# Search for a given longitudinal speed of sound in crystals of two elements

Question: which of 14 crystals of two elements has a longitudinal speed of sound of 5.865 km/s, within 0.100 km/s? The longitudinal speed of sound is calculated with PBEsol in the unnamed plane-wave code, one candidate at a time. Known mean atomic mass of the candidates:

```
candidate           mean atomic mass (u)
Co3Pt (Cu3Au type)                  93.0
LaP (rock salt)                     84.9
TaV6 (I4/mmm)                       69.5
Cu2Ru (Immm)                        76.1
Nb5Mo3 (P4/mmm)                     94.0
PdSe2 (Pa-3)                        88.1
V5Ru (Cmmm)                         59.3
ZrS2 (Pca2_1)                       51.8
FeSn (CsCl type)                    87.3
Ca2Sb (I4/mmm)                      67.3
Nb3Bi (Pm-3n)                      121.9
Si3Ge (R3m)                         39.2
Nb2N3 (P-3m1)                       45.6
Ti5Ru3 (P4/mmm)                     67.8
```

Since a higher mean atomic mass has mostly meant a lower longitudinal speed of sound for crystals of two elements in earlier results, the next candidate is picked by its mean atomic mass.

PdSe2 comes first. Its longitudinal speed of sound is 4.135 km/s.

Since the result falls short of the target, the next candidate is chosen with a lower mean atomic mass. This is ZrS2, with a mean atomic mass of 51.8 u, and its calculation yields 5.809 km/s.

This crystal fits the target, so the search stops here.